# Finding the biaxial strain in the (0001) plane that gives ZnSiO3 (R32) the birefringence we want

Here we're looking for the biaxial strain in the (0001) plane that gives ZnSiO3 (R32) a birefringence of -0.0460, within 0.0010. The calculations are done with PBEsol in VASP. The runs are limited to -1.5, -1, -0.5 and 0 %, with nothing in between.

Starting at 0 %, we get -0.0519. Too low on the first try, and that was at the end of the range, so there is nothing further in that direction. We go to -0.5 %, which comes out at -0.0456. That's within the tolerance of the target, so we can stop here. For the record, interpolation between the runs puts exactly -0.0460 at about -0.468 %.